Search over biaxial strain in the (0001) plane for a chosen strain normal to the plane of Mg3BiSb (P3m1)

The question is at which biaxial strain in the (0001) plane the strain normal to the plane of Mg3BiSb (P3m1) reaches -0.921 %, within 0.090 %. This is answered by calculations with PBE in SIESTA. Calculations can be carried out at -1.6, -0.8, +0.8 and +1.6 % only.

The initial run was done at +0.8 % and yields -0.480 %.

The value so far is too high. Since a crystal that is stretched in a plane usually gets thinner across it, the next run uses +1.6 %, which gives -0.978 %.

The target is reached at +1.6 %, where -0.978 % is obtained. This took two runs.

Interpolating between the runs, a value of exactly -0.921 % is estimated at about +1.508 %.